Goal: find the pressure at which the mean nearest-neighbour distance of ZrHf3N2 (Amm2) is 2.1650 Å, give or take 0.0030 Å. The calculations are done with AM05 in SIESTA 5.4.2. Only a fixed set of settings is available for runs, namely 0, 5, 10, 15 and 20 GPa.

We start at 0 GPa and get 2.2178 Å. Running 10 GPa next gives 2.1795 Å. The choice of side comes from the fact that pressure usually brings the atoms closer together, and the value before it was too high.

A straight line through the last two runs reaches the target at about 13.8 GPa. The nearest available setting is 15 GPa, which gives 2.1630 Å. This is close enough to the target of 2.1650 Å, which ends the search after three runs.